I used PBEsol in GPAW 26.7.0 to find which of 11 crystals of three elements reaches a Fermi velocity of 3.8 ×10⁵ m/s. The tolerance was 0.2 ×10⁵ m/s, and each run covered one candidate.

From earlier calculations we have the mean nearest-neighbour distance for each candidate:

```
candidate  structure  mean nearest-neighbour distance (Å)
GaFe2Ir      Heusler                               2.5455
Ni2NCl          P3m1                               1.9075
V2FeRu        P4/mmm                               2.5051
HfNiSi2       P4/mmm                               2.6833
TaNbC2           R3m                               2.0729
Mg2ScTa         Pmm2                               2.9043
In2SbAs       P4/mmm                               2.9165
PtRhIr2         P4mm                               2.6820
Cu2AgRh         P3m1                               2.5723
Li2CdSi      Heusler                               2.7162
Zn2AsI         P-6m2                               2.6859
```

I went by a trend seen in earlier results for crystals of three elements. Those with a larger mean nearest-neighbour distance mostly have a higher Fermi velocity. The search began with PtRhIr2. That gives 4.9 ×10⁵ m/s. The value is too high. Next came V2FeRu, with a smaller mean nearest-neighbour distance of 2.5051 Å. That gives 2.2 ×10⁵ m/s. The linear estimate from the last two results points to a mean nearest-neighbour distance near 2.6099 Å. The closest remaining candidate is Cu2AgRh, with 2.5723 Å. Its result is 3.8 ×10⁵ m/s. That settles it, after three runs in total.